Among 9 crystals of space group P6/mmm, I looked for one with a density of states near the Fermi level of 0.13 states/eV per atom to within 0.01 states/eV per atom. The calculations were done with WC in SIESTA 5.4.2, one candidate at a time.

From earlier calculations, the volume per atom of each candidate is already known. Here they are:

| candidate | volume per atom (Å³) |
|---|---|
| YB2 | 11.89 |
| YZn3C2 | 12.69 |
| HfNbB4 | 9.47 |
| AlB2 | 8.63 |
| LaFe3Sn2 | 18.82 |
| SrAg5 | 21.14 |
| ZrNbB4 | 9.62 |
| TiNbB4 | 8.82 |
| HfTiB4 | 9.13 |

For crystals of space group P6/mmm, earlier results suggest that the volume per atom and the density of states near the Fermi level mostly rise together: a larger volume per atom tends to mean a higher density of states near the Fermi level. I chose the candidates with this in mind. The first candidate was YZn3C2, with a density of states near the Fermi level of 0.41 states/eV per atom. The value is too high, so the next choice was AlB2, whose volume per atom is smaller at 8.63 Å³. It came out at 0.13 states/eV per atom. Since that is close enough to 0.13 states/eV per atom, this crystal is the one the search was meant to find, and the search ends after two runs.